**Selecting one of the crystals that contain yttrium by its effective electron mass**

Goal: among 13 crystals that contain yttrium, find one with an effective electron mass of 0.878 mₑ within 0.050 mₑ. The effective electron mass is computed with PBE in ABINIT for one candidate after another.

The table below lists the minimum direct gap of each candidate from earlier calculations.

| candidate | minimum direct gap (eV) |
|---|---|
| YAl2In3N6 (Cm) | 1.0 |
| YScInN3 (P3m1) | 2.1 |
| YScAl2O6 (P-3m1) | 4.1 |
| Y2O3 (P-3m1) | 4.4 |
| YF3 (Fm-3m) | 6.1 |
| YPO4 (I4_1/amd) | 6.0 |
| YTaSi2O8 (I-4m2) | 3.5 |
| YAsO4 (I4_1/amd) | 3.8 |
| YCuS2 (I-42d) | 1.6 |
| YScAlInN4 (Cm) | 1.6 |
| YSc2InN4 (P4mm) | 0.5 |
| Y2ScInN4 (R-3m) | 1.5 |
| YAl4GaN6 (Cm) | 2.9 |

I picked the candidate using earlier results for crystals that contain yttrium, where the effective electron mass is mostly larger when the minimum direct gap is larger.

The first candidate is YScAl2O6, with an effective electron mass of 0.418 mₑ. That is too low, so the next candidate should have a larger minimum direct gap. I chose YF3, whose minimum direct gap is 6.1 eV. It gives 0.906 mₑ. That matches the target of 0.878 mₑ, and the search ends after two runs.